This search looks for the pressure that brings the lattice parameter a of Ba2MgB6O12 (R-3) to 7.0816 Å, to within 0.0050 Å, using MACE-MPA-0 in MACE. Because runs can only be performed at 0, 1.5, 3 and 4.5 GPa, the question comes down to choosing among these settings.

Starting at 0 GPa, the calculation returns 7.1496 Å. It is known that pressure usually shortens the lattice parameters. Since the value found so far is too high, the search shifts accordingly to 3 GPa, where the result is 7.0821 Å. The result sits close enough to the target to count as a hit, and the search finishes after two runs.